### Tuning the shortest interatomic distance of SnO2 (rutile) by shear strain ε_xz

I now ask what shear strain ε_xz brings the shortest interatomic distance of SnO2 (rutile) to 2.081 Å, allowing a tolerance of 0.001 Å. To find out, I carried out a series of PBE calculations in the unnamed code. The available data are limited to the settings 0, +0.33, +0.67, +1, +1.33, +1.67 and +2 %.

The run at +0.67 %, with which I began, gives 2.084 Å.

Being above the target, this result calls for a second run to establish the direction. At +1 % I obtain 2.081 Å. That is close enough to 2.081 Å, and the search is complete.